Finding the share of Sb replaced by As that gives GaIn4Sb5 (Imm2) the wanted lattice parameter c

We want the share of Sb replaced by As at which GaIn4Sb5 (Imm2) has a lattice parameter c of 6.105 Å, within 0.020 Å. The calculations for this are done with PBEsol in VASP 6.6.1. The available settings are 0, 40, 60, 80 and 100 %, and runs can only be done at these values.

For a start, we try 60 %, which gives 6.170 Å. This value is above the target. With only one run, we cannot yet tell which direction helps, so we try 40 % next and get 6.256 Å. The linear estimate from the last two runs is about 75 %. The closest setting we can use is 80 %, which gives 6.092 Å. This result is within the tolerance, and we are done after three runs.